# Which of the crystals of space group P3m1 has the wanted density of states near the Fermi level

There are 10 crystals of space group P3m1 to choose from. We want one with a density of states near the Fermi level of 0.55 states/eV per atom, give or take 0.01 states/eV per atom. We calculate one candidate at a time with LDA in SIESTA 5.4.2. Before these calculations, the structures had been relaxed with a different method, rVV10.

The mean atomic mass of each candidate is already known. It is listed below.

\begin{tabular}{lr}
\hline
candidate & mean atomic mass (u) \\
\hline
WSnTe4 & 135.5 \\
Cd2FeBr5Cl & 79.5 \\
MoSnTe4 & 120.8 \\
V3GeSnC3 & 47.5 \\
TiSi2SnC2 & 41.1 \\
Mg2FeBr5Cl & 59.9 \\
FeNi2Br5Cl & 67.6 \\
TiSnTe4 & 112.8 \\
Ti3GeSnC3 & 46.4 \\
Nb3GeSnC3 & 63.3 \\
\hline
\end{tabular}

I used a trend from earlier results for crystals of space group P3m1. In these, a higher mean atomic mass mostly comes with a higher density of states near the Fermi level. Our first candidate is FeNi2Br5Cl, with a calculated density of states near the Fermi level of 0.50 states/eV per atom. The result is below the target. The next candidate should have a higher mean atomic mass. We choose Cd2FeBr5Cl, at 79.5 u. It gives 0.52 states/eV per atom. The value is too low, so the next crystal needs a higher mean atomic mass. We try TiSnTe4 (112.8 u) and get 0.62 states/eV per atom. The search ends here without a match. From the results so far and the search rule, the wanted crystal should have a mean atomic mass between 79.5 u and 112.8 u. None of the untried candidates has a mean atomic mass in this range. The closest result was that of Cd2FeBr5Cl, with 0.52 states/eV per atom.